To find the strain along [001] under uniaxial stress at which the volume per atom of NbAlCoRu (P4mm) is 14.130 Å³, within 0.007 Å³, I ran a series of calculations with PBE in Quantum ESPRESSO. Runs are possible only at -1, 0, +1 and +2 %, so that is the set of settings to choose from.

My starting point was 0 %, and the result there was 14.038 Å³.

Since the value was too low and stretching a crystal usually gives it more volume, the sensible next step was +2 %. It gave 14.127 Å³.

Since this lies within the tolerance, the search was complete after two runs.